# Locating the strain along [100] under uniaxial stress that gives VWC (Pmn2_1) a chosen transverse strain

The aim is to find the strain along [100] under uniaxial stress at which the transverse strain of VWC (Pmn2_1) reaches 0.222 %, to within 0.040 %. Calculations with PBE in VASP 6.6.1 are used for this. The available settings are limited to -1.6, -0.8, +0.8 and +1.6 %.

At +0.8 %, the first result is −0.218 %. −0.8 % is chosen next because the value is too low and a crystal that is stretched in one direction usually shrinks across it. It gives 0.223 %. That is close enough to 0.222 %, and the search finishes here. Interpolation between the runs puts exactly 0.222 % at about −0.796 %.